Among 10 crystals that contain indium, one with a band gap of 3.2 eV within 0.1 eV is sought. Candidates are calculated one after another using LAK in VASP 6.6.1. The geometries used here come from an earlier relaxation with PBEsol.

The candidates and their previously known mean atomic mass are as follows.

| candidate | structure | mean atomic mass (u) |
|---|---|---|
| BaAl2In2 | Imm2 | 84.2 |
| AlGa2In2N5 | R-3m | 46.6 |
| Sc3AlInN5 | I4mm | 34.7 |
| InNiAuPd | P3m1 | 119.2 |
| ScAl2InO6 | P-3m1 | 31.0 |
| InAuTeS | I2_12_12_1 | 117.9 |
| In8AsP7 | Fmm2 | 75.6 |
| AlInP2 | Pmc2_1 | 50.9 |
| Y2ScInN4 | C2/m | 49.2 |
| ScAl2InN4 | P-42m | 33.7 |

For crystals that contain indium, previous results show a smaller band gap in most cases where the mean atomic mass is higher. This relation directs the search.

The first candidate is Sc3AlInN5, with a band gap of 1.0 eV. Since the result is too low, ScAl2InO6 is chosen next for its lower mean atomic mass (31.0 u). Its calculation yields 3.9 eV. As the result exceeds the target, the next candidate has a higher mean atomic mass. This is ScAl2InN4, at 33.7 u, which gives 3.1 eV. The result matches the target of 3.2 eV within the tolerance, so this is the crystal that was looked for.